The task is to find, among 8 crystals of space group I-4, a crystal whose minimum direct gap is 0.6 eV, allowing a deviation of 0.1 eV. We calculate the candidates one after another with mBJ in VASP. Before these calculations were made, the structures were relaxed with r2SCAN. The following table lists the known mean atomic mass of each crystal.

```
candidate   mean atomic mass (u)
HfGe2SnO8                     48
LiCdAgSiS4                    48
BeAu2SnS4                     81
AlInAg2Te4                   108
ZnCu2GeS4                     49
BeAg2SnS4                     59
SiGeO4                        27
LaYV2O8                       38
```

Among crystals of space group I-4, a higher mean atomic mass has mostly gone together with a smaller minimum direct gap in earlier results. This helps us decide which candidate to try next.

We begin with HfGe2SnO8. Its minimum direct gap comes out as 4.3 eV. We are above the target, so we look for a higher mean atomic mass. The choice falls on BeAu2SnS4, with 81 u, which gives 0.6 eV. This is the crystal we were looking for, and the search ends here after two runs.